The target was an electronic permittivity of 10.52 for ZnGeP2 (I-42d), with a tolerance of 0.01, and the setting to find was the biaxial strain in the (110) plane. All runs used r2SCAN in the unnamed plane-wave code. Only the settings -1, -0.5, 0, +0.5 and +1 % were available for runs, so I could not check anything in between.

The first run, at -1 %, gave 10.48. The result from the first run, made at an end setting, was too low. Because no setting existed past that end, the search could only continue in one direction, and -0.5 % gave 10.51. That was within the tolerance of the target, so the search stopped there.